Among 13 crystals with the zinc-blende structure that contain antimony, the aim is to find one whose mean nearest-neighbour distance is 2.79 Å, within 0.02 Å. Each candidate is calculated in turn with PBE using VASP.

For each candidate, the mean atomic mass is already known:

```
candidate  mean atomic mass (u)
GaSb                       95.7
PdSb                      114.1
SnSb                      120.2
CrSb                       86.9
CdSb                      117.1
BiSb                      165.4
InSb                      118.3
NaSb                       72.4
GeSb                       97.2
TmSb                      145.3
BSb                        66.3
NiSb                       90.2
AlSb                       74.4
```

The choice is guided by a trend seen in earlier results for crystals with the zinc-blende structure that contain antimony: those with a higher mean atomic mass mostly show a larger mean nearest-neighbour distance. Starting with BiSb, the mean nearest-neighbour distance comes out at 3.09 Å. Since the value is too high, the search turns to a lower mean atomic mass, choosing SnSb (120.2 u). It gives 2.99 Å. To bring the value down, a crystal with a lower mean atomic mass is chosen: GaSb, at 95.7 u. It gives 2.69 Å. On a straight line through the two latest results, the target corresponds to a mean atomic mass near 103.9 u. Next is GeSb, the closest of those left at 97.2 u. It gives 2.80 Å. This crystal is the one that was looked for, so the search ends after four runs.